Among 11 crystals that contain zinc, one with a reflectance at 589 nm of 27 % within 1 % is the goal. We compute the reflectance at 589 nm candidate by candidate with PBEsol in GPAW 26.7.0.

For each candidate, earlier calculations already provide the band gap. The following table summarises these values.

```
candidate,band gap (eV)
ZnCu2GeSe4 (I-42m),0.000
ZnCu2GeS4 (I-42m),0.385
Mg3ZnS4 (P-43m),2.857
ZnWSe4 (Pnc2),0.000
Cu2ZnSnSe4 (I-42m),0.000
ZnSiO3 (R3c),3.691
ZnS (P6_3mc),2.122
Zn2Cu4GeSnSe8 (Amm2),0.000
Cu2ZnSnS4 (Ama2),0.000
ZnIn2SnSb4 (Pmm2),0.000
Zn3PbSe4 (Pm-3m),0.000
```

Among crystals that contain zinc, a larger band gap mostly goes with a lower reflectance at 589 nm, as earlier results show. The search uses this to pick candidates.

A calculation for Zn3PbSe4, the first candidate, yields 52 %. The value lies above the target, and Mg3ZnS4, with a larger band gap of 2.857 eV, comes next. The calculation yields 16 %. The last two results, joined by a straight line, reach the target at a band gap of about 1.984 eV. Next comes ZnS, the closest left at 2.122 eV, which gives 22 %. To raise the result, the next candidate is ZnCu2GeS4, whose band gap of 0.385 eV is smaller. It gives 27 %. This crystal is the one the search looks for, so the search ends.